Finding the thickness of a film with (11-20) faces that gives AlBN2 (P3m1) a chosen electron affinity

Let's find the thickness of a film with (11-20) faces at which the electron affinity of AlBN2 (P3m1) hits 2.8 eV, within 0.1 eV. We use VASP 6.6.1 with r2SCAN for each run. Keep in mind that runs are possible only at 4.3, 5.7, 7.1 and 8.6 Å, and at no other setting.

At 8.6 Å, our first calculation comes out at 2.1 eV. Since the first run sat at one end of the range and its value was already too low, there is only one direction left to go. So we move to 5.7 Å, which gives 2.4 eV.

We moved in the right direction but fell short. The next run is further on, at 4.3 Å, and gives 2.7 eV. That is within the tolerance of the target, so the search ends here.